# Which of the crystals of space group F-43m has the required volume per atom

We seek, among 14 crystals of space group F-43m, a crystal whose volume per atom is 53.9 Å³ to within 0.9 Å³. Each candidate is calculated in turn using PBE in VASP. The table lists the known mean atomic mass of every candidate.

```
candidate	mean atomic mass (u)
KZnWO4	50
Zr4PdGe	91
La4ZnCu	114
MnSnS4	50
W2B5	60
Y5N	76
ZnSn4N	92
ZrMoGe4	80
Zn4SnN	66
SiB5	14
Si3F4	23
Hf2TiTe5	130
AlO2	20
BeSnAs4	71
```

Earlier results for crystals of space group F-43m show that those with a higher mean atomic mass mostly have a larger volume per atom. This guides the choice of the next candidate.

For MnSnS4, the first candidate, the calculation gives 19.3 Å³. The result falls short of the target. We therefore choose Hf2TiTe5, whose mean atomic mass is higher (130 u), and obtain 54.1 Å³. This is the required crystal. The search took two runs.